## Adjusting the biaxial strain in the (001) plane to reach a target mean nearest-neighbour distance in AlGa5P6 (Cm)

At which biaxial strain in the (001) plane does the mean nearest-neighbour distance of AlGa5P6 (Cm) reach 2.3607 Å, within 0.0010 Å? To answer this I ran calculations with PBEsol in VASP. Runs are possible only at the following settings: 0, +1.5, +3 and +4.5 %.

At +4.5 %, the first calculation gave 2.3751 Å.
With the result too high, I relied on the fact that stretching a crystal usually moves its atoms apart. That points towards +3 %, which gave 2.3679 Å.
On a straight line through the two latest runs, the target falls at about +1.5 %. The run at +1.5 %, the closest available, gave 2.3605 Å.
As this is within the tolerance, no further runs were needed. The search took three runs in total.